The goal is a crystal with an ionisation energy of 3.9 eV, within 0.1 eV. The candidates are 10 films with (010) faces that contain nitrogen. We compute them one after another with PBE in Quantum ESPRESSO. Known values of the band gap, from earlier calculations, are listed for each candidate in the table.

| candidate | crystal structure | film | band gap (eV) |
|---|---|---|---|
| YSc2N3(010) | Immm | 9.4 Å | 0.165 |
| AlGa2As2N(010) | Imm2 | 3.8 Å | 0.732 |
| YSc2In2N5(010) | Imm2 | 9.4 Å | 1.345 |
| ZnSiN2(010) | Pna2_1 | 15.8 Å | 2.522 |
| ScAlGaN3(010) | Imm2 | 4.4 Å | 1.848 |
| Sc5InN6(010) | Cmmm | 20.5 Å | 0.383 |
| GeSnN2(010) | Ima2 | 3.9 Å | 1.079 |
| GaAlN2(010) | Cm | 4.8 Å | 1.556 |
| YSc2AlN4(010) | C2/m | 6.4 Å | 0.963 |
| Al2GaInN4(010) | Cm | 4.9 Å | 0.997 |

The choice of candidates follows a trend in earlier results for films with (010) faces that contain nitrogen. There, a larger band gap mostly comes with a higher ionisation energy.

1. We start with YSc2AlN4(010), which gives 3.1 eV.
2. The result is too low. We therefore pick a crystal with a larger band gap: YSc2In2N5(010), at 1.345 eV. It gives 3.9 eV.

With this result inside the tolerance, the search identifies this crystal and stops.